Which of the crystals that contain nitrogen has the wanted density?

Using PET-OMat-S in UPET, we search 16 crystals that contain nitrogen for one with a density of 5.569 g/cm³, allowing a deviation of 0.300 g/cm³. Candidates are calculated one at a time.

The table below lists the mean atomic mass of each candidate, which is already known.

```
candidate,mean atomic mass (u)
Al8SiCS2N4 (Amm2),23.51
Si3Ge3N8 (P-6),29.59
GaN (rock salt),41.87
AlGa4As3N2 (R3m),55.87
MgHf2IN3 (P4/mmm),78.60
ZnGa6SiN8 (P-42m),38.99
YScInN3 (P3m1),48.45
ZrTiNb2N4 (R3m),47.62
HfMoN2 (P312),75.61
Mn2Ni2N (Cmmm),48.25
VWN2 (Pmn2_1),65.70
Y2C3N6 (C2/m),27.08
Ti3Nb2N5 (Immm),39.94
ZrCr2N3 (P-3m1),39.54
WMo3N4 (P-3m1),65.96
TiPbN2 (Ima2),70.77
```

In earlier results for crystals that contain nitrogen, the mean atomic mass and the density mostly rise together, so a higher mean atomic mass points to a higher density. This guides the choice.

The search starts with ZrCr2N3, which gives 6.606 g/cm³.

Too high. The next choice is Si3Ge3N8, with a lower mean atomic mass of 29.59 u, and it yields 4.232 g/cm³.

From a linear estimate, a mean atomic mass of about 35.19 u should hit the target. Of the remaining crystals, ZnGa6SiN8 is closest at 38.99 u, and its result is 5.635 g/cm³.

This result meets the tolerance, so this crystal is the one we wanted.